Target: a density of 8.42 g/cm³ (tolerance 0.02 g/cm³) for WTeS (Pm), adjusted through the biaxial strain in the (001) plane. Method: rev-vdW-DF2, VASP. Calculations are available only at -1, 0, +1 and +2 %.

At 0 %, the first calculation yields 8.68 g/cm³.
It is known that stretching a crystal usually lowers its density. As the value so far is too high, the next run used +2 % and yielded 8.42 g/cm³.
The deviation from the target of 8.42 g/cm³ is within the tolerance, and the search ends after two runs.